The runs below seek the biaxial strain in the (0001) plane at which LaCl3 (P6_3/m) has a density of 3.86 g/cm³, within 0.01 g/cm³. All of them were carried out with revPBE+D3(BJ) in CP2K. The settings available for runs are 0, +1.2, +2.4 and +3.6 %, and each run uses exactly one of them.

At 0 %, the starting point, the calculation yields 3.92 g/cm³. The result up to here was too high. Given that stretching a crystal usually lowers its density, the appropriate next setting was +2.4 %, and it gave 3.81 g/cm³. From a straight line through the previous two points, the target should lie at about +1.3 %. The run at +1.2 %, the closest setting available, returns 3.87 g/cm³. The result falls within the tolerance around the target 3.86 g/cm³, which ended the search after three runs.